At which thickness of a film with (001) faces does the density of states near the Fermi level of WMo (Imma) come to 0.567 states/eV per atom, within 0.010 states/eV per atom? We answer this with r2SCAN calculations in VASP. Only the settings 4.4, 8.9, 13.3 and 17.8 Å are available for runs.

We start at 13.3 Å and obtain 0.610 states/eV per atom. The value is too high, but a single run cannot tell which way to move. At 4.4 Å we get 0.808 states/eV per atom. The last step went the wrong way, so the next run is at 17.8 Å, on the other side. It gives 0.569 states/eV per atom. The target, 0.567 states/eV per atom, is met within tolerance. Search complete.